## Strain along [010] under uniaxial stress required for a target volume per atom of ZnGa2In2CuO8 (Pm)

At which strain along [010] under uniaxial stress does the volume per atom of ZnGa2In2CuO8 (Pm) reach 11.718 Å³, within 0.005 Å³? Calculations with r2SCAN in VASP 6.6.1 answer this. Settings other than -2, -1, 0, +1 and +2 % are not available.

The first run, at 0 %, gives 11.675 Å³.
With the value too low and given that stretching a crystal usually gives it more volume, the next run uses +2 %. It gives 11.718 Å³.
The result is within the tolerance, so the search stops here, after two runs.